This section records a search among 8 crystals of three elements for one with a maximum zone-centre phonon frequency without LO shift of 332 cm⁻¹, within 10 cm⁻¹. Each candidate was calculated in turn with PBE in CP2K 2026.2. Values of the mean nearest-neighbour distance from earlier calculations are available for all candidates. They are listed here.

| candidate | mean nearest-neighbour distance (Å) |
|---|---|
| SrCuSb (half-Heusler) | 2.96 |
| Ca2SeS (P-6m2) | 2.86 |
| Ca2AuN (Heusler) | 2.95 |
| GePb2C (P-4m2) | 2.50 |
| PdPtSe2 (P-3m1) | 2.66 |
| ZrCoBi (half-Heusler) | 2.71 |
| AlInO3 (R3m) | 1.96 |
| TaWS8 (P422) | 2.33 |

I relied on a trend seen in earlier results for crystals of three elements: where the mean nearest-neighbour distance is larger, the maximum zone-centre phonon frequency without LO shift mostly falls.

The first candidate is AlInO3, and its maximum zone-centre phonon frequency without LO shift comes out as 632 cm⁻¹. That is too high, so I turned next to a crystal with a larger mean nearest-neighbour distance: PdPtSe2, whose mean nearest-neighbour distance is 2.66 Å. It gives 163 cm⁻¹. The linear estimate from the last two results is a mean nearest-neighbour distance of about 2.41 Å. Among the remaining crystals, TaWS8 with 2.33 Å is nearest, and its result is 336 cm⁻¹. This crystal meets the target of 332 cm⁻¹, and I ended the search here.